### Which thickness of a film with (010) faces gives Li2AgCl3 (Immm) the right minimum direct gap

At which thickness of a film with (010) faces does Li2AgCl3 (Immm) reach a minimum direct gap of 3.189 eV, within 0.020 eV? We answer that by running PW91 calculations in FLEUR MaX-R8.1. All structures had already been relaxed with PBEsol before these calculations. We can only run it at 5.2, 7.9, 10.5 and 13.1 Å, so those are the settings to pick from.

At 5.2 Å, the result is 3.257 eV.

Too high on the first try, and that was at the end of the range, so there is nothing further in that direction. We go to 7.9 Å, which comes out at 3.192 eV.

That lands inside the tolerance around the target of 3.189 eV, so we stop.